The band gap across crystals that contain potassium and the search for a target value

Among 9 crystals that contain potassium, which one reaches a band gap of 5.03 eV, within 0.10 eV? We calculate the band gap with PBE+D3(BJ) in Quantum ESPRESSO, candidate by candidate. These calculations use structures that were relaxed with PBEsol.

The mean atomic mass is available for all candidates:

| candidate | mean atomic mass (u) |
|---|---|
| Cs2K2NCl (Pm) | 66 |
| K12TeSeC2 (P2/m) | 44 |
| CsRbK2Se6 (Cm) | 77 |
| KClO3 (R3m) | 25 |
| RbKSe3 (Cm) | 72 |
| K6TeC (C2/m) | 47 |
| KAgO2 (Cmcm) | 45 |
| KBrO3 (R3m) | 33 |
| KIO3 (R3m) | 43 |

Earlier results for crystals that contain potassium show a trend. Those with a higher mean atomic mass mostly have a smaller band gap. We use this to guide the choice. First candidate: KAgO2, with a band gap of 1.13 eV. Too low. The next choice is KBrO3, whose mean atomic mass is lower, at 33 u. Its result is 3.59 eV. Drawing a straight line through the last two results gives about 26 u for the mean atomic mass. Of those left, KClO3 (25 u) is nearest: 5.06 eV. This crystal is the one sought. The search took three runs.